## Finding a crystal with a given band gap among crystals of space group I-4m2

The question was which of 16 crystals of space group I-4m2 has a band gap of 3.0 eV, within 0.2 eV. The band gap was calculated with PBE in the unnamed code, for one candidate at a time. The table below gives the formation energy for each candidate, as obtained in earlier calculations.

```
candidate   formation energy (eV/atom)
In3Sb2As                       -0.1430
Sc2GeTe2S2                     -0.9647
LuMnCoSi2                      -0.6688
Y2ScInN4                       -1.1837
GeAs2Te2S2                      0.1386
Al3As2P                        -0.5320
GdYV2O8                        -3.0325
KAlF4                          -3.2579
Tl5BiSb4                        0.1499
NaGaF4                         -2.5741
GdPdRuSi2                      -0.8988
In3As2P                        -0.2347
Ga2In3P5                       -0.2949
Ga3As2P                        -0.3685
ScAgSO                         -1.3917
LaAgSO                         -1.5160
```

Among crystals of space group I-4m2, earlier results indicate that the band gap is mostly smaller where the formation energy is higher. This served as a guide in the search.

The search was started with In3Sb2As, which gave 0.0 eV. Too low a result was obtained, and the next candidate, LaAgSO, was picked for its lower formation energy of -1.5160 eV/atom. Its result is 0.3 eV. To bring the result up, GdYV2O8 was taken next, as its formation energy of -3.0325 eV/atom is lower. It gave 2.9 eV. The tolerance is met, so this is the crystal that was being looked for.